Finding the biaxial strain in the (0001) plane that gives GaIn3AsP3 (R3m) a target mean nearest-neighbour distance

Goal: a mean nearest-neighbour distance of 2.544 Å (tolerance 0.002 Å) for GaIn3AsP3 (R3m), by adjusting the biaxial strain in the (0001) plane. Method: PBE in CP2K 2026.2. In this setup, runs are possible only at -2, -1, 0, +1 and +2 %.

I started at 0 % and obtained 2.529 Å. The last value was too low. Because stretching a crystal usually moves its atoms apart, I chose +1 % for the next run, and it gave 2.538 Å. The linear estimate from the two latest runs is +1.7 %. Taking the nearest setting, +2 %, I obtained 2.545 Å. The result lies within the tolerance of the target, so no further runs are needed.